The target is a maximum zone-centre phonon frequency without LO shift of 453 cm⁻¹ (within 1 cm⁻¹) for WMo3S8 (P-6m2). Calculations with rVV10 in the unnamed plane-wave code locate the required biaxial strain in the (0001) plane. Runs are available at -2.4, -1.6, -0.8 and 0 % and at no intermediate values.

At −2.4 %, the initial calculation yields 456 cm⁻¹.

Starting from the outermost setting produced a result that was too high. This leaves one side of the range, and −0.8 % is tried next, giving 449 cm⁻¹.

From a straight line through the two latest results, the target lies near −1.71 %. We use −1.6 %, the closest setting, and obtain 453 cm⁻¹.

This lies within the tolerance of the target, so the search ends after three runs.

For reference, each run is given below in chronological order.

```
strain (%)	max. phonon at Γ, no LO shift (cm⁻¹)
-2.4	456
-0.8	449
-1.6	453
```